### Selecting one of the crystals that contain nitrogen by its formation energy

We search 12 crystals that contain nitrogen for a formation energy of -0.71 eV/atom within 0.06 eV/atom. The formation energy of each candidate is calculated separately with HSE06 in the unnamed code. The table below gives the mean nearest-neighbour distance of each candidate. All values come from earlier calculations.

| candidate | structure | mean nearest-neighbour distance (Å) |
|---|---|---|
| TaMoN2 | P-6m2 | 2.191 |
| Si3Ge3N8 | Cc | 1.754 |
| InNi3N | Pm-3m | 2.073 |
| Sc3InN | Pm-3m | 2.409 |
| Si3Sn3N8 | Cc | 1.799 |
| TiVN | P4/nmm | 1.966 |
| VMoN2 | P-6m2 | 2.087 |
| YN | P6_3/mmc | 2.315 |
| ZrTi2N | Cmmm | 2.108 |
| Hf4C3N | Pm-3m | 2.306 |
| HfN | NiAs type | 2.264 |
| NbMo2N3 | P6_322 | 2.174 |

The choice of candidates is guided by earlier results for crystals that contain nitrogen. In these, the formation energy is mostly lower when the mean nearest-neighbour distance is larger.

The search starts with Hf4C3N, which gives -1.31 eV/atom. Too low a result calls for a smaller mean nearest-neighbour distance. The candidate InNi3N, at 2.073 Å, gives -0.20 eV/atom. A linear estimate from the last two results places the target near a mean nearest-neighbour distance of 2.180 Å. The closest remaining candidate is NbMo2N3, at 2.174 Å, which gives -0.62 eV/atom. A straight line through the last two results puts the target at a mean nearest-neighbour distance of about 2.196 Å. Of the remaining candidates, TaMoN2 comes nearest, with 2.191 Å. It gives -0.71 eV/atom. The result agrees with the target of -0.71 eV/atom within the tolerance. This crystal is the one looked for.